The question was at which pressure the volume per atom of ZrN (rock salt) would come to 11.90 Å³, with a tolerance of 0.02 Å³. Calculations with PBE in VASP were used to answer it. Only the settings 0, 2.5, 5 and 7.5 GPa were accessible to the calculations.

The search began with a run at 0 GPa and a result of 12.14 Å³. The result was too high, and it is known that pressure lowers the volume per atom. The search therefore moved to 2.5 GPa, which gave 12.02 Å³.

A straight line through the last two runs reached the target at about 5.0 GPa. The nearest available setting was 5 GPa, which gave 11.90 Å³. This was close enough to the target, and we stopped the search at that point.